There are 13 crystals that contain phosphorus to choose from. We look for one with a bulk modulus of 59.9 GPa, within 4.0 GPa, calculating one candidate at a time with PET-OMat-S in UPET 0.3.1.

The table below lists the volume per atom of each candidate, as known from earlier calculations.

```
candidate,structure,volume per atom (Å³)
GaIn7Sb7P,Cm,34.24
Cu3AsP,Pmm2,16.37
Al2Ga2SbAs2P,P2,24.46
MnNiP2,P-3m1,12.57
Al7As3P4,R3m,21.97
Al4GaP5,R3m,20.88
AlIn2P2N,P3m1,20.97
Hf2Ni8AsP3,Amm2,12.43
In2CdSnAs3P,Cm,28.77
Li6VPO8,Pm,10.42
AlGa2In2P5,Imm2,22.97
YInP2,R-3m,22.09
MgCuPI,P4/mmm,20.84
```

Among crystals that contain phosphorus, a larger volume per atom has in earlier results mostly gone together with a lower bulk modulus. The search draws on this tendency.

1. For AlGa2In2P5, the first candidate, the calculation yields 69.7 GPa.
2. Too high a result points to a crystal with a larger volume per atom. The choice is In2CdSnAs3P, with 28.77 Å³. It yields 49.7 GPa.
3. By a linear estimate from the last two results, the target corresponds to a volume per atom near 25.81 Å³. The closest remaining candidate is Al2Ga2SbAs2P (24.46 Å³), which yields 61.0 GPa.

This value is close enough to the target of 59.9 GPa. The search among the crystals ends here.